## Selecting from crystals of space group R3m by mean nearest-neighbour distance

For 10 crystals of space group R3m, the question is which one has a mean nearest-neighbour distance of 2.63 Å, give or take 0.02 Å. The mean nearest-neighbour distance of each candidate is calculated in turn with PBE in VASP. Known values of mean atomic mass for all candidates are listed here.

| candidate | mean atomic mass (u) |
|---|---|
| Si5Sn2C | 48.7 |
| BaMgTeSe | 92.1 |
| Al3InSb3As | 79.5 |
| Ga2In2SbP3 | 73.0 |
| Ni3IrSn4 | 105.4 |
| Mg3Cd5SeS7 | 58.6 |
| Zn6PbS7 | 58.9 |
| Y2Sc2InN5 | 45.3 |
| SiSn3Pb | 118.3 |
| Y2Al2BN5 | 31.3 |

Guided by earlier results for crystals of space group R3m, the search assumes that a higher mean atomic mass mostly means a larger mean nearest-neighbour distance.

1. The first candidate is Y2Al2BN5, and its mean nearest-neighbour distance comes out as 1.88 Å.
2. That is too low, so a crystal with a higher mean atomic mass comes next: Ni3IrSn4, with 105.4 u. It gives 2.64 Å.

Here the search is complete. This is the crystal that matches 2.63 Å.